Using the unnamed code with r2SCAN, a series of runs is made to locate the isotropic strain at which the volume per atom of GaN (wurtzite) matches 11.13 Å³ to within 0.02 Å³. The set of permitted settings is limited to -1.95, -0.87, -0.69, 0, +2.28, +3.74 and +5.67 %, and any run must use one of these.

The first run, at 0 %, gives 11.37 Å³.
It is known that a stretched lattice has more volume per atom. With the present value too high, the search therefore moves to -1.95 %, which returns 10.72 Å³.
Fitting a straight line to the last two results puts the target at roughly -0.72 %. The closest setting that can be used is -0.69 %, and it gives 11.14 Å³.
The target is reached to within tolerance, and the search ends.